Using PBE+D3(BJ) in GPAW, we look for the biaxial strain in the (0001) plane at which Al2GaN3 (P3m1) reaches a mean nearest-neighbour distance of 1.9227 Å, allowing 0.0008 Å either way. The available settings are 0, +1, +2 and +3 %, and no others can be run.

We start at 0 % and get 1.9055 Å. Running +2 % next gives 1.9168 Å. The choice of side comes from the fact that stretching a crystal usually moves its atoms apart, and the value before it was too low. The last two runs, joined by a straight line, point to about +3.0 %. So we take +3 %, the closest available setting, which gives 1.9222 Å. This is close enough to the target of 1.9227 Å, which ends the search after three runs.